Target: an ionisation energy of 5.67 eV, within 0.04 eV, among 12 films that contain aluminium. Candidates are computed one by one using r2SCAN in VASP. The geometries come from an earlier PBE relaxation. The table lists the band gap of each candidate, taken from earlier calculations.

| candidate | crystal structure | film | band gap (eV) |
|---|---|---|---|
| AlAs(11-20) | wurtzite | 8.1 Å | 2.05 |
| Al5SbAs3P(010) | Imm2 | 4.1 Å | 1.65 |
| AlB2P3(11-20) | P3m1 | 3.4 Å | 1.79 |
| AlGa2In2P5(11-20) | R3m | 4.0 Å | 2.24 |
| GaAlN2(010) | Cm | 4.8 Å | 1.96 |
| Al2GaSb2As(11-20) | P3m1 | 8.6 Å | 1.08 |
| Al2CS(11-20) | R3m | 5.2 Å | 0.30 |
| AlN(11-20) | wurtzite | 7.8 Å | 3.20 |
| Al5Ga3B2N10(11-20) | – | 8 Å, B at the surface | 2.54 |
| VAlO4(100) | I-4m2 | 7.4 Å | 1.57 |
| AlIn4As4P(11-20) | R3m | 4.3 Å | 2.00 |
| GaAlSb2(11-20) | R3m | 6.6 Å | 0.26 |

Among films that contain aluminium, a larger band gap has mostly gone with a higher ionisation energy in earlier results. The choice follows this. The first candidate is AlAs(11-20), with an ionisation energy of 5.80 eV. Since the value is too high, we pick GaAlN2(010) with its smaller band gap (1.96 eV) and obtain 5.69 eV. That matches 5.67 eV within tolerance, and this crystal is the one looked for, found after two runs.